## Reaching a set volume per atom in InMo6Se8 (R-3) by changing the biaxial strain in the (0001) plane

Target: a volume per atom of 19.6 Å³ for InMo6Se8 (R-3), with a tolerance of 0.1 Å³. We vary the biaxial strain in the (0001) plane and calculate each case with GFN1-xTB in tblite. The settings we can actually compute are -1, 0, +1 and +2 %, and no others.

At 0 % the result is 19.9 Å³.

The value so far is too high. Since stretching a crystal usually gives it more volume, the next setting to try is -1 %, and it gives 19.6 Å³. This is close enough to 19.6 Å³, within the tolerance. The search ends after two runs.